Finding a target band gap among crystals of space group Cmmm

Target: a band gap of 1.17 eV, within 0.07 eV. Candidates: 10 crystals of space group Cmmm. Method: LDA in VASP, one calculation at a time. From earlier calculations, the mean nearest-neighbour distance is known for every candidate. It is listed below.

| candidate | mean nearest-neighbour distance (Å) |
|---|---|
| YNiPt4 | 2.603 |
| TaAlO4 | 1.926 |
| TiSnO4 | 1.964 |
| ZnHgF4 | 2.035 |
| ZrSi3O8 | 1.805 |
| Ag3Pd | 2.790 |
| TiPbO4 | 1.980 |
| TiGeO4 | 1.897 |
| ZrTi2N | 2.090 |
| Hf4CN3 | 2.240 |

The choice rests on earlier results for crystals of space group Cmmm. In these, the band gap mostly falls as the mean nearest-neighbour distance rises.

The first candidate is TiPbO4. Its band gap comes out at 0.85 eV.

Since the result is too low, the next candidate has a smaller mean nearest-neighbour distance. This is TiGeO4, with 1.897 Å. Its result: 1.21 eV.

TiGeO4 gives 1.21 eV. This meets the target of 1.17 eV. The search took two runs.